# Selecting a crystal with a target mean nearest-neighbour distance from crystals that contain magnesium

Calculations with LDA+U in Quantum ESPRESSO 7.5 are used to search 12 crystals that contain magnesium for one whose mean nearest-neighbour distance comes to 2.038 Å, allowing a deviation of 0.020 Å, with one candidate calculated at a time. Already known for each candidate is the mean atomic mass, which the following table lists.

| candidate | structure | mean atomic mass (u) |
|---|---|---|
| MgZnSe2 | P6_3mc | 62 |
| MgZnTe2 | P6_3mc | 86 |
| Mg5CdO6 | P-6m2 | 27 |
| MgZnO2 | P4/mmm | 30 |
| Mg2SiO4 | spinel | 20 |
| Mg5ZnO6 | P-6m2 | 24 |
| MgZn3Se4 | P3m1 | 67 |
| Mg5HgO6 | P-6m2 | 35 |
| MgZnAl4O8 | F-43m | 23 |
| MgZnO2 | R-3m | 30 |
| MgZn3S4 | P3m1 | 44 |
| MgZn3O4 | Pm | 36 |

Previous results for crystals that contain magnesium suggest a common trend: where the mean atomic mass is higher, the mean nearest-neighbour distance is mostly larger as well, and the search draws on this.

For the first candidate, MgZnSe2, the result is 2.448 Å.

The result lies above the target, so the next candidate should have a lower mean atomic mass. This is MgZnO2 (P4/mmm), whose mean atomic mass is 30 u, and it yields 2.096 Å.

The last two results, joined by a straight line, point to a mean atomic mass of about 25 u. The search therefore continues with Mg5ZnO6, whose mean atomic mass of 24 u is the closest among those left, and obtains 1.991 Å.

Drawing a straight line through the two most recent results places the target near a mean atomic mass of 27 u, so Mg5CdO6, the closest of those left at 27 u, is calculated next and yields 2.040 Å.

This crystal thus meets the target of 2.038 Å, which concludes the search.